Among 13 crystals that contain arsenic, we look for one with an effective hole mass of 0.23 mₑ, within 0.01 mₑ. We calculate candidates one by one with LDA in GPAW. The calculations start from crystal structures that PBEsol has already relaxed. The next table collects the band gap for each candidate, as found in earlier calculations.

```
candidate          band gap (eV)
Ga5InAs3P3 (Cm)             0.58
Ga4As3P (Pc)                0.65
Al4Sb2AsP (I-42m)           0.59
Al2InAsP2 (P3m1)            1.31
K4Ag2BiAs (Amm2)            0.93
B4Sb2AsP (I-42m)            0.69
Al6AsP5 (P3m1)              1.22
Al3GaAs2P2 (Pm)             1.20
Ga3AlAs4 (P3m1)             0.55
AlIn4As2P3 (Cm)             0.46
AlGa3InAs5 (C2)             0.31
Co2SbAsSe2 (P2_1)           0.39
AlGa2As2P (Imm2)            1.17
```

Earlier results on crystals that contain arsenic point to a trend: where the band gap is larger, the effective hole mass is mostly larger. This trend guides the choice. The first candidate is Ga3AlAs4. It gives 0.11 mₑ. The result falls short, so we pick Ga4As3P, whose band gap is larger at 0.65 eV. We obtain 0.10 mₑ. The value for Ga4As3P departs from the target, against expectation. We keep in mind that the band gap is only a guide, and go on. We need a higher value, so we choose B4Sb2AsP, with a larger band gap of 0.69 eV. Its result is 0.24 mₑ. This crystal meets the requirement, and we end the search.